Using PBEsol in the unnamed code, we look for a crystal with a work function of 2.961 eV, within 0.070 eV, among 15 films with (110) faces that contain indium. The candidates are calculated one by one. For each candidate, the mean nearest-neighbour distance is known from earlier calculations, as shown in the table.

```
candidate,crystal structure,film,mean nearest-neighbour distance (Å)
In2Cu3Au9Sn4(110),–,"8 Å, Sn at the surface",2.768
Al5InPd6(110),–,"10 Å, In at the surface",2.533
La2GaIn(110),P4/mmm,10.7 Å,3.221
La3Sc2InCu6(110),–,"7 Å, Sc at the surface",2.817
In4Ni(110),Ccce,10.9 Å,2.549
MnAlInCo(110),–,"8 Å, In at the surface",2.467
Nb8In(110),I4/mmm,20.8 Å,2.789
In2CoNi(110),P4/mmm,4.4 Å,2.633
InPb4Te5(110),I4/mmm,12.8 Å,3.039
InNi6Pd(110),–,"8 Å, In at the surface",2.444
Zr3AlIn2(110),P4/mmm,8.7 Å,2.985
In4CuAg(110),Cmme,7.0 Å,2.723
LaInCu2(110),Heusler,7.2 Å,2.776
La3InCu6Pd2(110),–,"7 Å, Pd at the surface",2.718
ZnInIr(110),–,"9 Å, Zn at the surface",2.573
```

Earlier results tell us something useful here: among films with (110) faces that contain indium, the work function is mostly smaller when the mean nearest-neighbour distance is larger. The choice of candidates follows this trend.

The first candidate is In4CuAg(110), and its work function comes out as 4.191 eV. Too high. Next is La2GaIn(110), whose mean nearest-neighbour distance is larger, at 3.221 Å. Its result is 2.917 eV. That is close enough to the target of 2.961 eV, so the search ends with this crystal after two runs.